From 10 crystals with the wurtzite structure, find one with a band gap of 1.988 eV, to within 0.100 eV. Candidates are calculated singly with PBE in FLEUR MaX-R8.1. All structures come from an earlier relaxation with PBEsol, a different method.

Already available for every candidate is its mean atomic mass:

```
candidate  mean atomic mass (u)
HgTe                      164.1
InBi                      161.9
NbN                        53.5
CdSe                       95.7
GaN                        41.9
AlN                        20.5
AgH                        54.4
VSe                        65.0
MgS                        28.2
AgBr                       93.9
```

To choose the next candidate, use the trend seen earlier for crystals with the wurtzite structure: those with a higher mean atomic mass mostly have a smaller band gap.

First comes AgBr. Its band gap is 1.052 eV.

Too low. Next is VSe, chosen for its lower mean atomic mass of 65.0 u, and it gives 0.000 eV.

Against the rule of thumb, VSe moved the value away from the target. The mean atomic mass alone does not decide, and the search goes on. Since the value is too low, the search moves to a lower mean atomic mass. The choice is AlN (20.5 u), which gives 4.184 eV.

Next comes GaN, whose mean atomic mass of 41.9 u is nearest to 43.9 u, where a straight line through the last two results reaches the target. It gives 1.950 eV.

This is the crystal that was looked for, so the search ends here.